Searching crystals of space group P4/nmm for a wanted Debye temperature

Goal: among 12 crystals of space group P4/nmm, one with a Debye temperature of 386.07 K, within 10.00 K. I run PBEsol in the unnamed code on the candidates one after the other. The mean nearest-neighbour distance for every candidate is known from previous runs. Here they are:

| candidate | mean nearest-neighbour distance (Å) |
|---|---|
| WO3 | 1.8254 |
| HfTaN | 2.1897 |
| TaSN | 2.2631 |
| YMnAl | 2.6674 |
| ZrAg | 2.8779 |
| YScSb | 3.0522 |
| CaCdBiF | 2.6940 |
| TaNbAl6 | 2.7053 |
| TiTa2N | 2.2092 |
| TiCuW | 2.6183 |
| In2SeS | 2.7757 |
| ZrNiGe2 | 2.5521 |

From what I have seen before for crystals of space group P4/nmm, the Debye temperature tends to fall as the mean nearest-neighbour distance rises. I pick candidates on that basis.

First run: TaSN, with a Debye temperature of 396.81 K. To bring the value down I chose ZrNiGe2, whose mean nearest-neighbour distance of 2.5521 Å is larger. Its result is 419.29 K. With ZrNiGe2 the result got further from the target, so the mean nearest-neighbour distance alone does not decide it. To bring the value down I chose YMnAl, whose mean nearest-neighbour distance of 2.6674 Å is larger. Its result is 320.42 K. By a straight line through the last two points, the target lies at a mean nearest-neighbour distance of about 2.5908 Å. Of the candidates left, TiCuW is closest with 2.6183 Å. It gives 388.96 K. TiCuW comes out at 388.96 K, which meets the target of 386.07 K.